A mean nearest-neighbour distance of 2.2914 Å, to within 0.0300 Å, is the aim of a search among 9 crystals that contain arsenic. Candidates are calculated one at a time with r2SCAN in VASP. For every candidate, the mean atomic mass is already available, as listed below.

```
candidate          mean atomic mass (u)
Ga6SbAs2P3 (Pm)                   65.24
InAsO4 (Cmmm)                     42.29
AsTe (rock salt)                 101.26
Si2SbAs3O14 (P3)                  31.33
Al2BiAs (P-4m2)                   84.47
SrCu4As2 (R-3m)                   70.24
V2SiAs2S2 (P-6m2)                 49.13
Ga3BAs4 (P3m1)                    64.96
Al8Sb6AsP (Amm2)                  65.77
```

Among crystals that contain arsenic, a larger mean nearest-neighbour distance is mostly seen where the mean atomic mass is higher, according to earlier results. This guides the selection.

For AsTe, taken first, the mean nearest-neighbour distance is found to be 2.9497 Å. This is too high, so a crystal with a lower mean atomic mass is taken next: Ga3BAs4, with 64.96 u. It gives 2.3111 Å. This crystal is therefore the one sought, and the search is ended.